Crystals that contain phosphorus: selection of a candidate by maximum zone-centre phonon frequency without LO shift

Calculations with MACE-MPA-0, performed in MACE 0.3.16 for one candidate at a time, are used to find which of 12 crystals that contain phosphorus has a maximum zone-centre phonon frequency without LO shift of 971 cm⁻¹ to within 10 cm⁻¹.

As a basis for the selection, the table lists the previously known mean atomic mass of each candidate.

| candidate | structure | mean atomic mass (u) |
|---|---|---|
| MgP2O6 | P4_2/mnm | 20.25 |
| TaNbAsP | Imm2 | 94.94 |
| RuAsP | Pmn2_1 | 68.99 |
| CaGeBP | P4/nmm | 38.62 |
| Ga5SbAs2P2 | R3m | 68.22 |
| Sr4Ga2PN | Amm2 | 66.86 |
| Sr3PN | Pm-3m | 61.57 |
| Au3Bi2PS6 | P-3m1 | 102.68 |
| TiP | P6_3/mmc | 39.42 |
| LaMgPO | R-3m | 52.55 |
| Ga5AsP4 | R3m | 54.74 |
| In7Sb4P3 | Imm2 | 98.84 |

Among crystals that contain phosphorus, a higher mean atomic mass has in earlier results mostly gone with a lower maximum zone-centre phonon frequency without LO shift, and the selection is guided accordingly.

The first calculation, for LaMgPO, gives 435 cm⁻¹.

The value is below the target. A lower mean atomic mass is therefore sought, and MgP2O6 (20.25 u) is calculated next, giving 969 cm⁻¹.

The target is met by MgP2O6, whose calculated value is 969 cm⁻¹.